Identification of a crystal with a specified band gap among crystals that contain arsenic

The aim is to identify which of 14 crystals that contain arsenic has a band gap of 0.532 eV, within 0.070 eV. The band gap is calculated for one candidate at a time with r2SCAN+D3(BJ) in VASP. The geometries were taken from an earlier relaxation with PBEsol. Known values of the mean atomic mass for all candidates are given in the following table.

| candidate | mean atomic mass (u) |
|---|---|
| Al3Ga3Sb2As2P2 (Pm) | 62.1 |
| AlGa3In4As4P4 (P1) | 69.9 |
| Cs2CuAsF6 (P4/mmm) | 51.8 |
| AlGa2SbAs2 (P3m1) | 73.0 |
| AlBiAsP (P3m1) | 85.5 |
| AlAs (wurtzite) | 51.0 |
| Al5GaSb2As4 (P3m1) | 62.3 |
| Al5As4P (R3m) | 46.6 |
| AlGa4As5 (I-4) | 68.0 |
| Cu2PbAsP (P4mm) | 88.0 |
| Ga3AsP2 (Cmc2_1) | 57.7 |
| Ga2BiAs (R3m) | 105.8 |
| GaB3Sb2As2 (P3m1) | 61.9 |
| AlBAsN (Pmc2_1) | 31.7 |

Earlier results for crystals that contain arsenic show that those with a higher mean atomic mass mostly have a smaller band gap. This is used to guide the choice of candidates.

1. Starting with AlGa2SbAs2, a value of 0.221 eV was obtained.
2. Being below the target, the result points to a lower mean atomic mass. For Al5GaSb2As4 (mean atomic mass 62.3 u), the calculation gave 0.565 eV.

The result lies within the tolerance, and the crystal is taken as the one that was looked for.